Calculations with r2SCAN in VASP are used to find at which thickness of a film with (11-20) faces the band gap of Sr2H3I (P-3m1) comes to 3.18 eV, within 0.04 eV. The geometries used here come from a prior PBE relaxation. The choice of setting is limited to 4.2, 6.4, 8.5 and 10.6 Å.

At 4.2 Å, the first run gives 3.55 eV. The search started at an end of the range. That result is too high. The remaining settings all lie on one side. We run 8.5 Å next and obtain 3.06 eV.

Next is 6.4 Å, which lies between 4.2 Å and 8.5 Å, where the target is bracketed. It gives 3.18 eV. The result meets the target of 3.18 eV within the tolerance. The search ends after three runs.

Table of all runs, in the order carried out:

| thickness (Å) | band gap (eV) |
|---|---|
| 4.2 | 3.55 |
| 8.5 | 3.06 |
| 6.4 | 3.18 |